In this exercise I search 12 crystals of space group R-3m for a minimum direct gap of 6.376 eV, within 0.090 eV, calculating one candidate at a time with TPSS in VASP. For the structures themselves I relied on a prior relaxation with PBE. Below is the mean atomic mass of all candidates, known before the search.

```
candidate  mean atomic mass (u)
AlCuO2                       31
TlSbTe2                     145
Sc4InN5                      36
LuTlTe2                     159
YGa4N5                       44
Mg2AsBr                      51
ScAlN2                       25
LiAlO2                       16
CsPt2Se3                    127
Pb2TeSe                     155
ZrRuN2                       55
TlBiTe2                     167
```

Among crystals of space group R-3m, earlier results show that a higher mean atomic mass mostly comes with a smaller minimum direct gap. So I use the mean atomic mass to decide which candidate to try. The first candidate is Sc4InN5, and its minimum direct gap comes out as 1.469 eV. Too low. The next candidate should have a lower mean atomic mass, so I pick LiAlO2 (16 u), which gives 6.365 eV. So this crystal is the one I wanted, and I stop here.